Finding the pressure at which ScInN2 (R-3m) reaches a given electronic permittivity

Our task is to locate the pressure that brings the electronic permittivity of ScInN2 (R-3m) to 8.968, within 0.020, by means of PBEsol calculations in VASP. Calculations are available only at the following settings: 0, 4, 8 and 12 GPa.

We begin at 12 GPa, which yields 8.757. The first run was placed at one end of the range of settings, and its result came out too low. Only settings on one side are left to try, so the search moves to 8 GPa, which gives 8.850. A linear estimate from the last two results places the target near 2.9 GPa. We therefore run at 4 GPa, the nearest setting available, and obtain 8.961. This agrees with the target within the tolerance, and the search concludes.